We have 13 crystals that contain selenium and want the one whose band gap is 3.6 eV, give or take 0.1 eV. Each candidate is calculated separately with GLLB-SC in GPAW 26.7.0. The crystal structures were relaxed beforehand with HSE06+D3, not with the method used for these values.

The mean atomic mass of each candidate, known in advance, is listed here.

| candidate | structure | mean atomic mass (u) |
|---|---|---|
| Bi4Sb2Se3 | P-3m1 | 146.3 |
| GaSe | P-6m2 | 74.3 |
| ZrSe2 | CdI2 type | 83.1 |
| Zr3Se5S | R3 | 77.8 |
| As2Se3 | C2/m | 77.4 |
| ZrSeS | P1 | 67.4 |
| Bi4As2Se3 | P-3m1 | 135.9 |
| W2TeSe2S | P3m1 | 114.2 |
| Bi4P2Se3 | P-3m1 | 126.1 |
| GaSe | R3m | 74.3 |
| GeSe2 | P2_1/c | 76.9 |
| InSe | R3m | 96.9 |
| H3SeC4 | P2_1/c | 16.3 |

Among crystals that contain selenium, a higher mean atomic mass has mostly gone together with a smaller band gap in earlier results, and we can use that to pick candidates.

For GaSe (R3m), the first one tried, the band gap is 1.8 eV.

Too low. A lower mean atomic mass should help, so H3SeC4 is next, with a mean atomic mass of 16.3 u, and it gives 3.7 eV.

So this crystal is the one, found after two runs.